Films with (001) faces: selection by electron affinity

The task is to find which of 11 films with (001) faces has an electron affinity of 3.30 eV, within 0.10 eV. Single-candidate runs with r2SCAN in VASP 6.6.1 are used. Lattice parameters and atomic positions come from an earlier relaxation with PBEsol.

The band gap of each candidate, known from earlier calculations, is listed below.

```
candidate,crystal structure,film,band gap (eV)
TiO2(001),–,"7 Å, Ti at the surface",1.9
AgCl(001),rock salt,21.8 Å,1.5
Ta3N5(001),–,"10 Å, Ta at the surface",1.5
Si(001),C2/m,"17.3 Å, H-capped",1.0
CsBr(001),rock salt,10.8 Å,5.0
CsI(001),rock salt,15.3 Å,4.6
CaS(001),rock salt,8.5 Å,2.9
In2O3(001),C2/c,5.3 Å,2.0
Na4SnS4(001),P-42_1c,13.9 Å,2.6
Ge3Sn(001),C2/m,"14.3 Å, H-capped",0.2
CaTiO3(001),Pnma,10.7 Å,3.2
```

The selection uses a trend seen in earlier results for films with (001) faces: a larger band gap mostly comes with a smaller electron affinity. The search begins with AgCl(001), for which the calculated electron affinity is 4.01 eV. This is too high, so a crystal with a larger band gap is next: In2O3(001), with a band gap of 2.0 eV. It gives 5.01 eV. The result for In2O3(001) moved away from the target, against the rule of thumb. The band gap is therefore not all that counts. The search continues. Since the result exceeds the target, the search turns to CsI(001), whose band gap is larger, at 4.6 eV. Its result is 1.10 eV. A straight line through the last two results puts the target at a band gap of about 3.1 eV. Of the remaining candidates, CaTiO3(001) comes nearest (3.2 eV). It gives 3.25 eV. This meets the target within the tolerance, and the search among the crystals ends here.